The mean nearest-neighbour distance of Nb2AsP (Pc) as a function of the pressure

Using CP2K 2026.2 with PBE, runs at several settings were made to find the pressure at which the mean nearest-neighbour distance of Nb2AsP (Pc) is 2.5576 Å, within 0.0030 Å. Only the settings 0, 3, 6 and 12 GPa were available for the runs.

A first run was made at 12 GPa and gave 2.5205 Å.

It is known that pressure usually brings the atoms closer together. As the current value was too low, this pointed towards 3 GPa, and that run returned 2.5568 Å. Since this result lies within the tolerance, the search was complete after two runs.